## Screening crystals of space group P3m1 that contain nitrogen by Fermi velocity

Among 11 crystals of space group P3m1 that contain nitrogen, I look for one with a Fermi velocity of 4.0 ×10⁵ m/s, allowing 0.2 ×10⁵ m/s either way. Each candidate is calculated separately with AM05 in SIESTA 5.4.2. The mean atomic mass of each candidate is already known and is listed below.

<table>
<tr><th>candidate</th><th>mean atomic mass (u)</th></tr>
<tr><td>TiNbCN</td><td>41.70</td></tr>
<tr><td>Ni2NCl</td><td>41.71</td></tr>
<tr><td>Mn2NCl</td><td>39.83</td></tr>
<tr><td>Cu2NCl</td><td>44.14</td></tr>
<tr><td>AlWN2</td><td>59.71</td></tr>
<tr><td>Co2NCl</td><td>41.83</td></tr>
<tr><td>TaVN</td><td>81.97</td></tr>
<tr><td>AlMoN2</td><td>37.74</td></tr>
<tr><td>TaNbN</td><td>95.95</td></tr>
<tr><td>TaWN</td><td>126.27</td></tr>
<tr><td>NbMoCN</td><td>53.72</td></tr>
</table>

I choose the next candidate using a trend from earlier results: in crystals of space group P3m1 that contain nitrogen, a higher mean atomic mass mostly comes with a higher Fermi velocity. For TaWN, the first crystal I calculate, the result is 6.4 ×10⁵ m/s. That is too high, so I turn to a crystal with a lower mean atomic mass: TaVN, whose mean atomic mass is 81.97 u. It gives 4.8 ×10⁵ m/s. If I draw a straight line through the last two results, the target falls at a mean atomic mass of about 59.82 u. The closest remaining candidate is AlWN2, at 59.71 u, and it yields 2.5 ×10⁵ m/s. If the results so far and the search rule are right, the wanted crystal has a mean atomic mass between 59.71 u and 81.97 u. I find no untried candidate in that range, so I end the search here. The closest I got was TaVN, at 4.8 ×10⁵ m/s, against a target of 4.0 ×10⁵ m/s.